Finding the pressure that gives SrS (rock salt) a chosen band gap

At which pressure does the band gap of SrS (rock salt) reach 3.943 eV within 0.009 eV? Determined by calculations with G0W0@PBE in ABINIT 10.8.3. Crystal structures relaxed with PBEsol before these calculations. Only the settings 0, 1, 2, 3 and 4 GPa are available for runs.

Run 1 at 4 GPa: 3.870 eV.

Since the first run, at an extreme setting, fell short, the remaining candidates all lie on one side. 3 GPa gives 3.916 eV.

A straight line through the last two runs reaches the target at about 2.4 GPa. The nearest available setting, 2 GPa, gives 3.959 eV.

No setting meets the target of 3.943 eV. The neighbouring settings 2 GPa and 3 GPa bracket it, but neither is within tolerance. Closest is 2 GPa with 3.959 eV. A linear interpolation reaches the target at about 2.4 GPa.